# AlInSbP (P-4m2): setting the volume per atom by strain along [100] under uniaxial stress

For AlInSbP (P-4m2), runs with SevenNet-l3i5 in SevenNet search for the strain along [100] under uniaxial stress that brings the volume per atom to 27.965 Å³, within 0.020 Å³. Runs are possible only at -3, -2, -1 and 0 %.

The search begins at 0 %, with a result of 28.190 Å³. So far the result is too high. Because stretching a crystal usually gives it more volume, the search turns to -2 %. The run there gives 27.953 Å³.

This falls within the tolerance, so the search for 27.965 Å³ ends with two runs. Exactly 27.965 Å³ would correspond, by interpolation, to about -1.90 %.